**Tuning the volume per atom of Ba3ZrSn2O9 (Cmmm) through the biaxial strain in the (001) plane**

This search looks for the biaxial strain in the (001) plane that gives Ba3ZrSn2O9 (Cmmm) a volume per atom of 14.798 Å³, within 0.020 Å³. Each run is a calculation with SevenNet-0 in SevenNet 0.13.0. The calculations could be run only at -2.25, -1.5, -0.75 and 0 %.

At 0 %, the first calculation yields 14.932 Å³. The value stands too high at this point. Because stretching a crystal usually gives it more volume, the right move is clear. The search goes to −0.75 %. There it finds 14.784 Å³. This result is close enough to the target of 14.798 Å³. The search is over after two runs.